Using r2SCAN in the unnamed code, we calculated the change in volume per atom of one candidate at a time, looking among 12 point defects in crystals that contain nitrogen for a value of 4.3 % within 0.4 %. The table below lists the distance to the site's neighbours of each candidate, taken from earlier calculations.

```
candidate     crystal structure                      defect  mean distance to neighbours (Å)
ZrMoN2                    P-6m2   C-doped, cell of 36 atoms                           2.2764
AlIn5Sb4N2                   Pm                      20% Ge                           1.9093
CsCSN                      Pnma                    12.5% Sb                           2.0770
Ge3N4                    P6_3/m                    4.17% Ni                           1.8634
GaN                    wurtzite                    12.5% Cl                           2.4748
AlGa7N8                    P3m1                     12.5% C                           2.0077
Zr3NbN4                    Cmmm   S-doped, cell of 32 atoms                           2.4941
ZrHfTiN3                   Imm2   O-doped, cell of 30 atoms                           2.3364
Al3GaIn2N6                 P3m1  Ge-doped, cell of 36 atoms                           2.4168
Zr3HfTiN5                   R3m  Nb-doped, cell of 40 atoms                           2.2670
Y2ScAlN4                   R-3m  Si-doped, cell of 32 atoms                           2.5431
ScAlGa2In2N6                 Cm   O-doped, cell of 36 atoms                           2.1452
```

For point defects in crystals that contain nitrogen, earlier results indicated that a larger distance to the site's neighbours mostly went with a larger change in volume per atom. We used this to choose among the candidates. Starting with CsCSN with 12.5% Sb, we found a change in volume per atom of 3.1 %. The last value fell short of the target, so O-doped ScAlGa2In2N6, with its larger distance to the site's neighbours of 2.1452 Å, was calculated next, giving 0.6 %. Against expectation, O-doped ScAlGa2In2N6 took the result further from the target. This showed that more than distance to the site's neighbours was involved, and the search continued. Since the value was below the target, the search moved to a larger distance to the site's neighbours with Ge-doped Al3GaIn2N6, at 2.4168 Å, which gave 4.6 %. This crystal met the target within the tolerance, and the search ended after three runs.